Among 10 crystals of space group P4/mmm, we search for one with a Debye temperature of 577.70 K within 10.00 K, calculating each candidate separately with MACE-MPA-0 in MACE 0.3.16. The volume per atom of each candidate is known from earlier calculations and is listed in the table below.

```
candidate,volume per atom (Å³)
SrCo2AsP,17.474
La2AlNiO6,11.379
NbP4,16.536
TiCo2Ir,12.729
TaCrC2,10.010
Sr2CaPbO,26.531
BaCaSn2O6,14.040
AgRh3,15.036
LaNbC2,14.895
Sr3HfSn2O9,13.959
```

Earlier results for crystals of space group P4/mmm show that those with a larger volume per atom mostly have a lower Debye temperature. This was used to guide the choice of the next candidate.

We start with TiCo2Ir, which gives a Debye temperature of 416.78 K. The value lies below the target. The next candidate, TaCrC2, has a smaller volume per atom of 10.010 Å³ and gives 581.96 K. TaCrC2 reaches the target with 581.96 K, and the search stops after two runs.